## Determination of the strain along [0001] under uniaxial stress at which LiC6 (P6/mmm) attains a target uniaxial stress

The strain along [0001] under uniaxial stress at which the uniaxial stress of LiC6 (P6/mmm) reaches 0.7 GPa, within 0.1 GPa, was sought by calculations at the PET-OMat-S level with UPET. Runs are available at -1.6, -0.8, +0.8 and +1.6 % only.

The first run, at -0.8 %, gave -0.6 GPa. So far the result is too low. It is known that more stretching needs more tensile stress. Accordingly, +0.8 % is chosen as the next setting, and 0.7 GPa is obtained. The tolerance is met, and the search is concluded with two runs in total.